### Finding the biaxial strain in its plane that gives Pd2TeSeS2 (single layer) the wanted mean nearest-neighbour distance

This page tracks a search: what biaxial strain in its plane brings the mean nearest-neighbour distance of Pd2TeSeS2 (single layer) to 2.351 Å, to within 0.001 Å? The calculations use PET-OMat-S in UPET 0.3.1. We pick the answer from -1, 0, +1 and +2 %, because those are the only settings we can run.

We start at 0 % and get 2.344 Å.

The current value is too low. Physics tells us that stretching a crystal usually moves its atoms apart. On that basis we pick +2 % next and get 2.358 Å.

The linear estimate from the last two runs points to about +1.0 %, so we run the nearest setting, +1 %, and get 2.351 Å.

This meets the target of 2.351 Å within the tolerance, which ends the search after three runs.